**Matching a target band gap of AlInO3 (Cm) through adjustment of the strain along [001] under uniaxial stress**

For AlInO3 (Cm), the strain along [001] under uniaxial stress is to be found at which the band gap equals 2.209 eV within 0.008 eV. To this end, a series of calculations is performed in VASP 6.6.1 with r2SCAN. Prior to these calculations, the crystal structures were relaxed with PBE. Runs were possible at -2.25, -1.5, -0.75 and 0 % only, and the discussion below is confined to these settings.

The search begins at 0 %, where the result is 2.189 eV. The value obtained at the extreme setting used first is too low. This leaves only the settings on one side to be examined, beginning with −1.5 %, for which the calculation gives 2.275 eV. As the target is enclosed by the results at −1.5 % and 0 %, the search continues at −0.75 %, which lies within this interval, and gives 2.231 eV. No available setting reproduces the target of 2.209 eV within the tolerance. The target lies between the results for the neighbouring settings −0.75 % and 0 %, yet neither is sufficiently close. The nearer of the two is 0 %, with 2.189 eV, and a linear interpolation between the two results reaches the target at approximately −0.36 %.